Goal: among 10 crystals that contain oxygen, find one whose volume per atom is 13.33 Å³ within 0.30 Å³. Method: LDA+U calculations in the unnamed code, one candidate after another. The table below lists the mean atomic mass of each candidate, which is already known.

```
candidate  structure  mean atomic mass (u)
ZnSn3O4          P-1                 60.69
KZr2BiO6       I-42m                 52.65
SrCaHf2O6     P4/mmm                 58.07
MgSn3O4          P-1                 55.55
Sr2TiO4       I4/mmm                 41.01
Sc2TaVO8         I-4                 37.48
SiGeO4          Cmmm                 27.45
MgO        rock salt                 20.15
Cu2O           Pn-3m                 47.70
KGe2BiO6       I-42m                 48.93
```

For crystals that contain oxygen, earlier results give a useful rule: when the mean atomic mass is higher, the volume per atom is mostly larger too. The choice below follows this rule.

First, MgSn3O4 is calculated. The result is a volume per atom of 16.36 Å³.

This is too high, so the next candidate should have a lower mean atomic mass. We take Sr2TiO4, whose mean atomic mass is 41.01 u. It gives 13.02 Å³.

The value is short of the target, so a crystal with a higher mean atomic mass comes next. For Cu2O, with 47.70 u, the result is 12.50 Å³.

Cu2O gives a result further from the target, although the rule of thumb suggested otherwise. Other factors besides the mean atomic mass play a role. The search continues. To raise the result, we choose a higher mean atomic mass. The candidate KZr2BiO6 (52.65 u) gives 13.24 Å³.

This crystal meets the target of 13.33 Å³ within the tolerance. The search ends here, after four runs.